The question here is which of 11 crystals of three elements has a volume per atom of 17.5 Å³, within 0.6 Å³. The volume per atom is calculated with PET-OMAD-S in UPET, for one candidate at a time. For guidance we have the mean atomic mass of each candidate, which is known in advance and given in the following table.

\begin{tabular}{lrr}
\hline
candidate & structure & mean atomic mass (u) \\
\hline
Y3GaN4 & P-43m & 49.06 \\
LaTiSi2 & Pmn2\_1 & 60.74 \\
TaNb5C6 & P-6m2 & 59.80 \\
TaNb5P6 & Imm2 & 69.28 \\
ScZr2B6 & R-3m & 32.47 \\
ZrSi5N8 & Pm & 24.55 \\
CdGeN2 & P3m1 & 53.26 \\
In4As3P & I-42m & 89.38 \\
La2CdPb & Amm2 & 149.36 \\
ZrSi2O6 & C222 & 27.04 \\
CdPbS2 & R-3m & 95.93 \\
\hline
\end{tabular}

Earlier results for crystals of three elements show that those with a higher mean atomic mass mostly have a larger volume per atom as well, and this guides the choice among the candidates. We begin with In4As3P, for which the calculation gives 27.5 Å³. Being too high, this points towards a lower mean atomic mass. The candidate ZrSi2O6, with a mean atomic mass of 27.04 u, gives 17.1 Å³. This is the crystal that was sought, and the search ends here.